# Target longitudinal speed of sound: a search over crystals of space group C2/c

The aim is to find, among 13 crystals of space group C2/c, one with a longitudinal speed of sound of 3.556 km/s (tolerance 0.200 km/s). Each candidate is calculated in turn with SevenNet-0 in SevenNet. Known values of the mean atomic mass for the candidates:

| candidate | mean atomic mass (u) |
|---|---|
| Li6Hf2S7 | 42 |
| Sr2TeO5 | 48 |
| InAuO3 | 72 |
| CsLuC2O6 | 43 |
| YMn2O4 | 38 |
| SrZnSi2O6 | 31 |
| Ca2TeO5 | 36 |
| YScSi2O7 | 27 |
| Ba2TeO5 | 60 |
| ScInSi2O7 | 30 |
| CuSi2SnO6 | 33 |
| Na3I2Cl | 60 |
| BaCuAgO2 | 68 |

Following earlier results for crystals of space group C2/c, in which a higher mean atomic mass mostly came with a lower longitudinal speed of sound, the choice is made accordingly. Starting with Ba2TeO5, the longitudinal speed of sound comes out as 4.446 km/s. Too high. Next is BaCuAgO2, with the higher mean atomic mass of 68 u, giving 3.813 km/s. A straight line through the last two results puts the target at a mean atomic mass of about 71 u. Closest among those left is InAuO3 (72 u), which gives 3.631 km/s. This lies close enough to the target of 3.556 km/s, which makes this crystal the answer.